**Picking a crystal from sheets that contain sulfur by its electron affinity**

Which of these 12 sheets that contain sulfur has an electron affinity of 3.941 eV, within 0.060 eV? I calculated the electron affinity with optB88-vdW in SIESTA, one candidate at a time. Structure relaxation was done earlier with PBE+D3(BJ), and I kept those structures here. For each candidate, the band gap from earlier calculations is as follows.

\begin{tabular}{lrr}
\hline
candidate & form & band gap (eV) \\
\hline
MoSeS & single layer & 1.61 \\
In2SeS & single layer & 1.76 \\
Ga2SeS & 2 layers & 1.82 \\
Pt2Se3S & single layer & 0.25 \\
WSeS & 4 layers & 0.87 \\
ZrSnS4 & single layer & 0.18 \\
SnS2 & 4 layers & 1.31 \\
HfS3 & 2 layers & 1.04 \\
Zr3HfS8 & single layer & 1.06 \\
SnP2S6 & 2 layers & 1.16 \\
GaS & 3 layers & 1.96 \\
WMo2S6 & single layer & 1.72 \\
\hline
\end{tabular}

In earlier results for sheets that contain sulfur, the electron affinity is mostly smaller when the band gap is larger. This trend guides the choice. First candidate: HfS3, with 4.935 eV. That is too high, so next is a crystal with a larger band gap: Ga2SeS, with 1.82 eV. It gives 3.944 eV. This crystal is the match, and the search is finished after two runs.